Target: an electronic permittivity of 4.493 for La2O3 (P-3m1), tolerance 0.020. Variable: share of La replaced by Y. Calculations: PBEsol in the unnamed plane-wave code. Only the settings 0, 25, 50, 75 and 100 % can be run.

Run 1 at 25 %: 4.813.

The value is too high, and the direction of change is not yet known. A second run at 50 % gives 4.703.

A straight line through the last two runs reaches the target at about 98 %. The nearest available setting is 100 %, which gives 4.502.

This satisfies the tolerance, so no further runs are needed. Total: three runs.